We determine the strain along [110] under uniaxial stress at which the volume per atom of SrTiO3 (cubic perovskite) reaches 12.169 Å³, within 0.010 Å³, using PW91 calculations in VASP 6.6.1. Calculations are available only at -2, -1, 0, +1 and +2 %.

The first run, at 0 %, gives 12.234 Å³. The value so far is too high. Since stretching a crystal usually gives it more volume, the next run used -1 %, which gave 12.171 Å³. The result meets the target of 12.169 Å³ within the tolerance, ending the search after two runs.